The pressure required for a chosen minimum direct gap in SnBr4 (P2_1/c)

At which pressure does the minimum direct gap of SnBr4 (P2_1/c) come to 1.96 eV, to within 0.02 eV? We answer this question with LDA calculations in PySCF 2.15.1. The structures on which these results rest had been relaxed with r2SCAN+D3(BJ) beforehand. The admissible settings for a run are 0, 2, 4 and 6 GPa. No other values can be treated.

At 0 GPa, the initial run gives 2.32 eV. The first run was made at the extreme setting, and the value obtained is too high. Only settings on one side remain, so 4 GPa is taken next. It gives 1.97 eV. The result therefore meets the target within the tolerance. In total, two runs were needed.